Setting the minimum direct gap of K2HBrO (P2_1/m) by way of the biaxial strain in the (010) plane

We look for the biaxial strain in the (010) plane that brings the minimum direct gap of K2HBrO (P2_1/m) to 3.854 eV (tolerance 0.006 eV), calculating with vdW-DF-cx in SIESTA. Only a fixed set of settings can be run here: -1.6, -0.8, 0, +0.8 and +1.6 %.

At +0.8 %, the result is 3.795 eV. That falls short of the target. A second run at −0.8 % should show the direction, and it gives 3.857 eV. This meets the target, and we stop.